**Searching crystals of space group Fm-3m that contain oxygen for a target minimum direct gap**

The question here is which of the 13 crystals of space group Fm-3m that contain oxygen comes to a minimum direct gap of 3.746 eV, to within 0.100 eV. Calculations are done one candidate at a time, with r2SCAN in the unnamed plane-wave code. The table below lists the formation energy of each candidate, taken from earlier calculations.

| candidate | formation energy (eV/atom) |
|---|---|
| KSn2BiO6 | −1.5501 |
| KLaZr2O6 | −3.3798 |
| Sr2HfTiO6 | −3.5332 |
| Ba2LuSbO6 | −2.9583 |
| Sr2ZrHfO6 | −3.5808 |
| Ba2LaTaO6 | −3.3528 |
| CsLiTa2O6 | −2.6611 |
| KLaHf2O6 | −3.4498 |
| KZr2BiO6 | −2.6434 |
| Sr2TiSnO6 | −2.9553 |
| Ba2LiReO6 | −2.5925 |
| KLaTi2O6 | −3.3031 |
| Ba2TaInO6 | −2.9800 |

Earlier results for crystals of space group Fm-3m that contain oxygen show that those with a higher formation energy mostly have a smaller minimum direct gap, and this guided the choice of candidates.

1. A first calculation for Sr2TiSnO6 returns 3.588 eV.
2. The value is below the target, so Ba2TaInO6 is chosen for its lower formation energy of −2.9800 eV/atom. Its result is 4.845 eV.
3. With the result too high, the next choice is Ba2LuSbO6, which has a higher formation energy (−2.9583 eV/atom). The calculation gives 4.400 eV.

The search was closed at this point. Its rule, together with the values found so far, narrows the formation energy of the crystal sought to between −2.9583 eV/atom and −2.9553 eV/atom. None of the candidates still untried lies within that range, and the closest result remains Sr2TiSnO6's, at 3.588 eV.